The aim was a density of 11.67 g/cm³ for Pd3Sn (Cu3Au type), with a tolerance of 0.02 g/cm³, reached by varying the biaxial strain in the (001) plane. All runs were done in the unnamed code at the r2SCAN level. Runs were available for -3, -2, -1 and 0 %, and only for these.

A first run was made at 0 %. It gave 11.35 g/cm³. The result up to this point was too low, and stretching a crystal usually lowers its density. The search accordingly moved to -2 %, where the value was 11.55 g/cm³. A straight line through the last two runs reached the target at about -3.2 %. The nearest available setting was -3 %, which gave 11.66 g/cm³. This lay close enough to 11.67 g/cm³, and the search was ended after three runs.